Task: among 14 crystals of space group C2, find one with an effective hole mass of 0.41 mₑ, within 0.10 mₑ. Each candidate is calculated in turn with PBEsol in the unnamed code. Earlier calculations give the minimum direct gap of each candidate. The table lists them.

\begin{tabular}{lr}
\hline
candidate & minimum direct gap (eV) \\
\hline
Zn6TeS5 & 1.606 \\
Mg2Cd2Te3Se & 1.367 \\
LuYSi2O7 & 4.735 \\
AlGaP2S8 & 2.196 \\
AlGaCu2Te2Se2 & 0.404 \\
ScPSe2S2 & 0.837 \\
SnSiO4 & 2.576 \\
Zn5Te2S3 & 1.477 \\
Zn3Si2GeP6 & 0.629 \\
LuScSi2O7 & 4.814 \\
Al3InAs2P2 & 1.507 \\
Mg2Ge2Sb3P & 0.514 \\
Cu2B2SeS3 & 1.454 \\
GaPSe2S2 & 1.817 \\
\hline
\end{tabular}

For crystals of space group C2, those with a larger minimum direct gap mostly have a larger effective hole mass. This guides the choice.

Start with LuYSi2O7. The result is 2.57 mₑ.

Too high. Next is Zn6TeS5, whose minimum direct gap is smaller (1.606 eV). The result is 0.34 mₑ.

The result meets 0.41 mₑ. This is the crystal we sought, found after two runs.